Finding the pressure that gives Ba2AgIO6 (Fm-3m) a chosen mean nearest-neighbour distance

Using SIESTA 5.4.2 with PBE+D3(BJ), runs at several values of the pressure are made until the mean nearest-neighbour distance of Ba2AgIO6 (Fm-3m) is within 0.0030 Å of 2.1873 Å. Runs are available only at the following settings: 0, 3, 6, 9 and 12 GPa.

At 0 GPa, the starting point, the result is 2.2290 Å. At this point the value is too high. We know that pressure usually brings the atoms closer together. Following that, the next choice is 6 GPa, and the result is 2.1984 Å. A linear estimate based on the last two runs suggests 8.2 GPa. Since 9 GPa is the nearest setting available, that is where the next run goes. It gives 2.1866 Å. That is within the tolerance of the target, so the search ends after three runs in total.